### A search over the biaxial strain in the (11-20) plane for a given mean nearest-neighbour distance of GaN (wurtzite)

Using SCAN in VASP, we searched for the biaxial strain in the (11-20) plane at which the mean nearest-neighbour distance of GaN (wurtzite) equalled 1.93 Å within 0.01 Å. Calculations were limited to the settings -1.5, 0, +1.5 and +3 %.

Starting at 0 %, we found 1.95 Å.

At this stage the value was too high. It is known that stretching a crystal usually moves its atoms apart. The search therefore continued with -1.5 %, and the result was 1.93 Å.

The value was within the tolerance of the target, which ended the search.